This memo tracks a search over 8 crystals of space group P-6m2. Target lattice thermal conductivity at 300 K: 8.03 W/(m K), within 1.00 W/(m K). Runs use PET-MAD-S 1.6 in UPET 0.3.1, one crystal at a time. Candidates and their known mean atomic mass:

\begin{tabular}{lr}
\hline
candidate & mean atomic mass (u) \\
\hline
MgZnO2 & 30 \\
BaLiP & 58 \\
KZnSb & 75 \\
SiGe & 50 \\
Sc3AlN4 & 27 \\
BaLiBi & 118 \\
KZnP & 45 \\
BaLiAs & 73 \\
\hline
\end{tabular}

Guide for the choice: among crystals of space group P-6m2, a higher mean atomic mass has mostly come with a lower lattice thermal conductivity at 300 K in earlier results. First candidate: Sc3AlN4. Its lattice thermal conductivity at 300 K is 26.10 W/(m K). Too high, so we look for a higher mean atomic mass. KZnP has 45 u. It gives 7.51 W/(m K). That matches the target of 8.03 W/(m K). This is the crystal sought.